This search concerns Al2GaIn4P7 (R3m). We want the pressure at which its volume per atom is 22.980 Å³, within 0.030 Å³. All runs use PBEsol in VASP 6.6.1. Only the settings 0, 0.5, 1 and 2 GPa can be used for the runs.

First we calculate at 0 GPa. This gives 23.147 Å³. The current value is too high. Because pressure lowers the volume per atom, the next setting is 1 GPa. This run gives 22.845 Å³. A straight line through the last two runs reaches the target at about 0.55 GPa. The nearest available setting is 0.5 GPa. It gives 22.994 Å³. This lies within the tolerance. The search took three runs.